The question is which of 11 films with (001) faces has a surface energy of 0.421 J/m², within 0.100 J/m². Candidates were calculated one after another with PBE using Quantum ESPRESSO.

The mean nearest-neighbour distance of each candidate, as known from earlier calculations, is listed in the following table.

```
candidate,crystal structure,film,mean nearest-neighbour distance (Å)
ScHf4N5(001),I4/m,9.0 Å,2.172
In(001),I4/mmm,6.9 Å,3.362
InTe(001),rock salt,9.4 Å,3.116
Ca2Ag7(001),Cmcm,14.3 Å,2.912
V2B3(001),Cmcm,10.4 Å,1.929
TiO2(001),P4_2/mnm,8.9 Å,1.805
MgPb(001),C2/m,5.4 Å,3.184
PdSi(001),P4/nmm,10.1 Å,2.455
Zr3VO8(001),Immm,10.2 Å,1.980
Ta2VC3(001),Immm,18.6 Å,2.146
WSiGe(001),Cmcm,11.6 Å,2.572
```

In the search, use was made of the tendency, seen in earlier results for films with (001) faces, of a larger mean nearest-neighbour distance to go mostly with a lower surface energy.

The first candidate is ScHf4N5(001), whose surface energy was calculated as 1.468 J/m². As the value exceeded the target, WSiGe(001), whose mean nearest-neighbour distance is larger at 2.572 Å, was calculated next and gave 1.907 J/m². Contrary to expectation, the result for WSiGe(001) lies further from the target, so the mean nearest-neighbour distance alone is not decisive. Further candidates were then calculated. A crystal with a larger mean nearest-neighbour distance was needed after this high value, and MgPb(001), at 3.184 Å, was calculated, giving 0.356 J/m². The result matches the target of 0.421 J/m², and the search among the crystals was ended.